A wanted longitudinal speed of sound among crystals of space group Pmn2_1: work so far

My aim is a crystal among 11 crystals of space group Pmn2_1 with a longitudinal speed of sound of 7.6 km/s, give or take 0.2 km/s. I run PBEsol calculations in VASP for one candidate after another. Before choosing, I collected the mean nearest-neighbour distance of each candidate from earlier calculations, as shown in the following table.

| candidate | mean nearest-neighbour distance (Å) |
|---|---|
| In2AsP | 2.567 |
| FeNiSi2 | 2.263 |
| NiPtSi2 | 2.345 |
| PdPtSi2 | 2.425 |
| GaBPN | 1.765 |
| AlInSe2 | 2.504 |
| FeTeS | 2.329 |
| NiPdSi2 | 2.334 |
| Cd2SeS | 2.552 |
| Al2AsP | 2.390 |
| Ga2AsP | 2.375 |

I used a trend from earlier results for crystals of space group Pmn2_1. Those with a larger mean nearest-neighbour distance mostly have a lower longitudinal speed of sound. I started with In2AsP. Its longitudinal speed of sound comes out as 4.3 km/s. Since the result is too low, I moved to FeNiSi2, whose mean nearest-neighbour distance is smaller at 2.263 Å. The result is 7.7 km/s. I therefore ended the search here, since this is the crystal I set out to find.